**Crystals of four elements: selection by formation energy**

The formation energy of 13 crystals of four elements is calculated one by one with PBEsol (VASP 6.6.1) until one reaches -1.87 eV/atom within 0.10 eV/atom. Known mean atomic mass for all candidates:

| candidate | structure | mean atomic mass (u) |
|---|---|---|
| Sc2V2CoCu | P4/mmm | 52.38 |
| In4CdP4S | R3m | 72.76 |
| Ni3Pt2MoSi6 | P4mm | 69.22 |
| Mg2ZrTiO6 | I4/m | 28.37 |
| MnAsPO6 | P312 | 28.54 |
| LaLuTa2O8 | C2 | 66.98 |
| SrCaRu2O6 | P4/mmm | 42.58 |
| GeBi2Te2S2 | Imm2 | 115.70 |
| Al2GaInSe6 | Cm | 71.23 |
| CaCu2SnSe4 | I-42m | 75.22 |
| La2ScGaO6 | P4/mmm | 48.85 |
| W2MoSi4Ge2 | Fmm2 | 80.14 |
| ZrHf2GeO8 | Cmmm | 54.07 |

Earlier results for crystals of four elements show that a higher mean atomic mass mostly goes with a higher formation energy. This guides the choice of candidates here. Start with Sc2V2CoCu: 0.00 eV/atom. Too high, so the search moves to a lower mean atomic mass. Mg2ZrTiO6, with 28.37 u, gives -2.84 eV/atom. Linear estimate puts the mean atomic mass at about 36.57 u, so SrCaRu2O6 (42.58 u) is next. It gives -1.84 eV/atom. This crystal fits. No further candidates checked.